Among 11 crystals that contain nitrogen, one with a band gap of 3.2 eV (tolerance 0.1 eV) is sought. Each candidate is calculated separately, RPBE in SIESTA 5.4.2. Structures were relaxed beforehand with PBEsol. Candidates with their known mean atomic mass:

| candidate | structure | mean atomic mass (u) |
|---|---|---|
| Ga3In2BN6 | P3m1 | 44.47 |
| Hf2Mo3N5 | R-3m | 71.49 |
| Hf3Si2GeN8 | Pm | 55.45 |
| YAlN2 | P3m1 | 35.98 |
| Zr2HfN3 | P-3m1 | 67.16 |
| YAl7N8 | Cmmm | 24.36 |
| MnSnPN | P3m1 | 54.66 |
| TaNO | C2/m | 70.32 |
| ScGaN2 | P3m1 | 35.67 |
| ZrHfCN | R3m | 73.93 |
| Zr2TiN | P6_3/mmc | 61.08 |

For crystals that contain nitrogen, earlier results link mean atomic mass and band gap: where the mean atomic mass is higher, the band gap is mostly smaller. This sets the order of the search.

The first candidate is Hf2Mo3N5. Its band gap comes out as 0.0 eV. Too low. YAl7N8, whose mean atomic mass is 24.36 u, is lower in mean atomic mass and gives 3.2 eV. That is within the tolerance around the target of 3.2 eV, so this crystal is the answer. The search took two runs.